The question here is at which pressure the volume per atom of Rb (I4/mmm) reaches 40.44 Å³, within 4.00 Å³. Calculations with r2SCAN in the unnamed plane-wave code are used to answer it. Calculations are available only at the following settings: 0, 0.9, 2.1, 4.5, 9, 15, 22.5 and 30 GPa.

Starting at 0 GPa, the result is 94.90 Å³. The value so far is too high. Since pressure lowers the volume per atom, the next setting to try is 4.5 GPa, which gives 52.57 Å³. We are closer but not there yet, so the next run goes further, to 9 GPa. It yields 41.35 Å³. This is close enough to 40.44 Å³ to end the search, which took three runs in total.

It is useful to see these runs side by side, so the table below repeats each of them in the order in which it was made.

| pressure (GPa) | volume per atom (Å³) |
|---|---|
| 0 | 94.90 |
| 4.5 | 52.57 |
| 9 | 41.35 |